A crystal of required minimum optical phonon frequency, sought among crystals with the half-Heusler structure

This entry seeks a crystal with a minimum optical phonon frequency of 310 cm⁻¹, within 8 cm⁻¹, among 12 crystals with the half-Heusler structure. Each candidate is calculated in turn with PET-OMAD-S, using UPET.

The mean nearest-neighbour distance of each candidate is known from earlier calculations and is listed below.

| candidate | mean nearest-neighbour distance (Å) |
|---|---|
| VCoSi | 2.323 |
| InAuPd | 2.703 |
| LiZnSb | 2.726 |
| NbCoSb | 2.556 |
| LiTlGe | 2.779 |
| LiMgN | 2.153 |
| TiInAu | 2.706 |
| YPdBi | 2.870 |
| LiMgSn | 2.755 |
| TiNiGe | 2.422 |
| MgAuSb | 2.794 |
| RuMoSi | 2.490 |

For crystals with the half-Heusler structure, earlier calculations indicate that the minimum optical phonon frequency is mostly lower where the mean nearest-neighbour distance is larger. The selection of candidates follows this trend.

1. The search begins with MgAuSb, which gives 120 cm⁻¹.
2. The result falls short of the target. The next candidate is therefore VCoSi, whose mean nearest-neighbour distance is smaller at 2.323 Å, and it yields 315 cm⁻¹.

As the value meets the target of 310 cm⁻¹ within the tolerance, the search ends with this crystal.